The goal was to find, among 12 crystals of space group R3m that contain arsenic, a crystal with a minimum direct gap of 0.75 eV, give or take 0.06 eV. Candidates were calculated one by one with PBE+D3(BJ) in CP2K. The atomic positions and cells came from an earlier relaxation with PBE. Before the search, the mean atomic mass was on hand for all candidates:

```
candidate    mean atomic mass (u)
Al5As2P3                       38
Ga2In3AsP4                     68
Al4GaAs5                       55
GaAlAs2                        62
AlInAsP                        62
Al4Ga3As7                      60
Al3Ga2As2P3                    46
Al6GaAs7                       54
Al3Ga2AsP4                     42
Al2Ga3As3P2                    55
Al2AsP                         40
Al3In2As3P2                    60
```

The choice of candidates drew on a pattern seen earlier in crystals of space group R3m that contain arsenic: where the mean atomic mass was higher, the minimum direct gap was mostly smaller.

The first candidate was Al4GaAs5, with a minimum direct gap of 1.13 eV.

With the result too high, the next pick was GaAlAs2, whose mean atomic mass was higher at 62 u. It gave 0.61 eV.

Too low, and the search moved to a lower mean atomic mass, choosing Al4Ga3As7 (60 u), which gave 0.75 eV.

This crystal met the target, and the search ended there.